The task is to find the biaxial strain in the (11-20) plane that brings the volume per atom of YSc2In2N5 (R-3m) to 12.579 Å³, within 0.020 Å³. Each run is a calculation with MACE-MPA-0 in MACE 0.3.16. Calculations are available only at the following settings: -1, -0.5, 0, +0.5 and +1 %.

A first calculation at 0 % yields 12.724 Å³.

So far the result is too high. It is known that stretching a crystal usually gives it more volume. The search therefore moves to -0.5 %. The value there is 12.634 Å³.

A straight line through the two latest results suggests about -0.81 %. Since -1 % is the nearest setting, we run there. It gives 12.545 Å³.

Neither -1 % nor -0.5 % gives a result within the tolerance, although the target of 12.579 Å³ lies between them. No other setting lies in between. The closest result is 12.545 Å³, from -1 %. A straight line between the two points meets the target near -0.81 %.